### Al4TeSeS2 (P3m1): setting the lattice parameter c by pressure

The task: find the pressure at which the lattice parameter c of Al4TeSeS2 (P3m1) comes to 15.6217 Å, within 0.0500 Å. The runs use rVV10 in VASP 6.6.1. For this search, the available settings are 0, 1.5, 3 and 6 GPa. Values in between cannot be calculated.

At 0 GPa, the first run gives 16.2532 Å. Here the result is too high. It is known that pressure usually shortens the lattice parameters. Following this, we try 1.5 GPa. It yields 15.8478 Å. By a straight line through the last two points, the target lies at about 2.3 GPa. The run at 3 GPa, the nearest setting, gives 15.5890 Å. This is within the tolerance. The search ends.